Finding the strain along [110] under uniaxial stress that gives MgSiP2 (I-42d) a chosen minimum direct gap

This part searches for a value of the strain along [110] under uniaxial stress that brings the minimum direct gap of MgSiP2 (I-42d) to 1.214 eV. Results within 0.007 eV count as a match. The method is PBEsol, and the program is VASP. Runs are possible only at the following settings: -4.5, -3, -1.5 and 0 %.

I started at -4.5 %. This gives 1.293 eV. A value above the target at the end of the range leaves only one direction open. The run with -3 % comes next and gives 1.266 eV. The last two runs define a straight line. This line reaches the target at roughly -0.1 %. The run at the nearest setting, 0 %, gives 1.146 eV. I drew a straight line through the last two results. It meets the target at about -1.7 %. The nearest setting is -1.5 %, which gives 1.211 eV. This value is close enough to 1.214 eV. No further runs are needed.